The question here is at which strain along [11-20] under uniaxial stress the uniaxial stress of Zn2Cd3S5 (R3m) comes to 0.6 GPa, to within 0.1 GPa. Calculations with PBE in VASP 6.6.1 are used to find it. The settings open to us are limited to -2, -1, +1 and +2 %, so only these can be considered.

At -2 %, the first calculation yields -1.2 GPa.

We know that more stretching needs more tensile stress. With the current value too low, this points to +1 % as the next setting, and the run there gives 0.6 GPa. This value is close enough to the target, so the search is finished.